# Screening crystals that contain sulfur for a target band gap

The question is which of 11 crystals that contain sulfur has a band gap of 1.975 eV, to within 0.100 eV. The band gap is calculated for one candidate at a time with PBE0@PBE in GPAW 26.7.0. The geometries used here come from an earlier relaxation with PBE. Each candidate's mean atomic mass is already on hand and is given in the table below.

```
candidate,structure,mean atomic mass (u)
Ba7SrZn4S12,Pm,70.63
AlGaIn2S6,R3,51.87
MgZnS2,Pmc2_1,38.45
Y2ZrS2N2,P-6m2,51.60
Mg3TeSeS,P3m1,51.92
Na4SeSO8,F222,23.64
Al6Cd4SO12,I-43m,36.33
SrS,rock salt,59.84
RuGeS,Pmn2_1,68.59
Zn2BeSeS2,P3m1,47.14
HfSnS4,Imma,70.91
```

The choice is steered by earlier results for crystals that contain sulfur, in which mean atomic mass and band gap mostly move in opposite directions, a higher mean atomic mass going with a smaller band gap. The first candidate is MgZnS2, and its band gap comes out as 4.460 eV. As the result is above the target, the next candidate should have a higher mean atomic mass. RuGeS, at 68.59 u, comes out at 1.913 eV. That matches the target of 1.975 eV. Search closed after two runs.